Goal: a volume per atom of 10.95 Å³ (within 0.01 Å³) for ZrSiO4 (I4_1/amd), reached by changing the strain along [001] under uniaxial stress. Calculations were done with PBEsol in VASP. Calculations could be set up at -0.75, 0, +0.75 and +1.5 % and at no other settings.

The search began at -0.75 %. The result was 10.89 Å³. Because stretching a crystal usually gives it more volume and the last result was too low, the next setting followed directly: +0.75 %. Its run gave 10.95 Å³. That result met the target of 10.95 Å³, and no further runs were made.